The target is an elastic constant C44 of 46 GPa, with a tolerance of 2 GPa, and the candidates are 10 crystals of space group P4/mmm. Their elastic constant C44 is calculated one by one with SevenNet-0 in SevenNet 0.13.0. For each candidate, the volume per atom is already known from earlier calculations. These values are listed below.

```
candidate    volume per atom (Å³)
LaTiSO2                     15.26
La6InHgC2                   28.67
TaNbW2                      17.08
Mn3Al6CoCu2                 12.90
Sr2IrSnO6                   13.35
HfTiCO                      11.19
Pb2SbF                      28.37
Al2CoRh                     12.67
TiNbPb2O6                   13.27
Ti2Ta2NbRu5                 15.55
```

Earlier results suggest a useful rule for crystals of space group P4/mmm: where the volume per atom is larger, the elastic constant C44 is mostly lower. The search followed this rule in choosing candidates. The search begins with La6InHgC2, for which the calculation gives 16 GPa. Since the result lies below the target, the next candidate should have a smaller volume per atom. This is TaNbW2, with 17.08 Å³, and its calculation gives 46 GPa. This value meets the target within the tolerance, so this crystal is the one being looked for.